## Fermi velocity of NiAs (NiAs type) and the pressure required for a given value

This entry determines, by calculations with PBEsol in SIESTA, the pressure that brings the Fermi velocity of NiAs (NiAs type) to 5.567 ×10⁵ m/s within 0.020 ×10⁵ m/s. The settings open to calculation are restricted to 0, 2.5, 5 and 10 GPa.

Starting at 0 GPa, one obtains 5.228 ×10⁵ m/s. The search began at the end of the range. That first value was too low. So the remaining settings all lie on one side. Next comes 5 GPa, which gives 5.419 ×10⁵ m/s. A linear estimate from the last two results places the target near 8.9 GPa. The closest setting that can be used is 10 GPa, which yields 5.575 ×10⁵ m/s. The result meets the target within the tolerance, and the search stops here, after three runs.